### Finding a chosen Young's modulus among crystals that contain palladium

This entry searches 13 crystals that contain palladium for one with a Young's modulus of 157 GPa, within 5 GPa. Each candidate is calculated in turn with SevenNet-0 in SevenNet 0.13.0.

The formation energy of each candidate comes from earlier calculations and is collected in the following table.

| candidate | formation energy (eV/atom) |
|---|---|
| PdPt7Si7Ge (Pm) | -0.6409 |
| AlCuPd2 (Pmmm) | -0.5527 |
| Co3Pd (Imm2) | 0.0670 |
| FePd (R-3m) | -0.0652 |
| Fe2Ni2PdPt3 (Pmm2) | -0.0870 |
| InNiCuPd (Pmmm) | -0.1975 |
| AgAu3Pd2 (C2/m) | -0.0674 |
| NiPdSiGe (P4mm) | -0.3433 |
| Pd4Si3Ge (R3) | -0.4810 |
| Co3NiPd4 (R-3m) | 0.0896 |
| Co3PdSi8 (Cmmm) | -0.4249 |
| AuPd5Sn2 (Amm2) | -0.4382 |
| In2Pd3Bi2 (C2/m) | -0.3923 |

For crystals that contain palladium, earlier results point to a simple pattern: the formation energy and the Young's modulus tend to rise together. A higher formation energy mostly means a higher Young's modulus, and the choice follows from that.

1. Starting with AuPd5Sn2, the calculation gives 48 GPa.
2. To bring the value up, a crystal with a higher formation energy is needed. Co3Pd, with a formation energy of 0.0670 eV/atom, gives 149 GPa.
3. Since the result is below the target, a crystal with a higher formation energy comes next. Co3NiPd4, at 0.0896 eV/atom, gives 155 GPa.

This is the crystal that was being looked for, so the search ends here.